Goal: find the biaxial strain in the (001) plane at which CoNi2PdSi4 (Pm) has a strain normal to the plane of 2.872 % (±0.300 %). All runs used PBEsol in Quantum ESPRESSO. Runs are only available at -3, -1.5, +1.5 and +3 %.

First run at +3 %, result -2.808 %. Since a crystal that is stretched in a plane usually gets thinner across it and the value so far is too low, +1.5 % is the next setting to try. It gives -1.402 %. A straight line through the last two runs reaches the target at about -3.1 %. The nearest available setting is -3 %, which gives 3.069 %. That is within the tolerance, so the search stops here.

Every run above is in the table below, in the order it was made.

\begin{tabular}{lr}
\hline
strain (\%) & normal strain (\%) \\
\hline
3 & -2.808 \\
1.5 & -1.402 \\
-3 & 3.069 \\
\hline
\end{tabular}